Picking out one of the crystals of space group P3m1 that contain phosphorus by its density

Among 12 crystals of space group P3m1 that contain phosphorus, we look for one with a density of 5.1 g/cm³, within 0.1 g/cm³. We calculate candidates one by one with LDA in SIESTA 5.4.2.

We already know the mean atomic mass of every candidate, as the table shows.

| candidate | mean atomic mass (u) |
|---|---|
| Ga3As2P | 65.00 |
| TaPC2 | 58.99 |
| GaIn2SbP2 | 80.51 |
| In3SbP2 | 88.03 |
| B2PN | 16.65 |
| AlInAsP | 61.92 |
| Cd2PI | 95.67 |
| AlGa3SbP3 | 56.35 |
| Al4Sb2AsP | 57.17 |
| SnPbP2 | 96.96 |
| Al2GaAs2P | 50.75 |
| LiPO2 | 17.48 |

Earlier results for crystals of space group P3m1 that contain phosphorus show that those with a higher mean atomic mass mostly have a higher density. We use this to guide the choice. We begin the search with Al2GaAs2P and obtain 3.9 g/cm³. Too low. A higher mean atomic mass should help, so we try GaIn2SbP2 (80.51 u) and get 5.1 g/cm³. So this is the crystal we want. The search takes two runs in total.